We wish to know the strain along [0001] under uniaxial stress at which the maximum zone-centre phonon frequency without LO shift of ZnGeN2 (R3m) comes to 753.2 cm⁻¹, give or take 1.0 cm⁻¹. Calculations with PBEsol, carried out in VASP 6.6.1, will settle the question. The calculations can be carried out only at the following settings: -2, -1, 0, +1 and +2 %.

The opening run is made at 0 %, and it returns 766.4 cm⁻¹. This is too high, and a single run cannot tell us which way to go, so a second run is made at +1 %. It gives 759.8 cm⁻¹. Drawing a straight line through the two most recent results, we expect the target near +2.0 %. We therefore run at +2 %, the closest setting to hand, and obtain 752.6 cm⁻¹. The value is now close enough to 753.2 cm⁻¹, and no further runs are needed.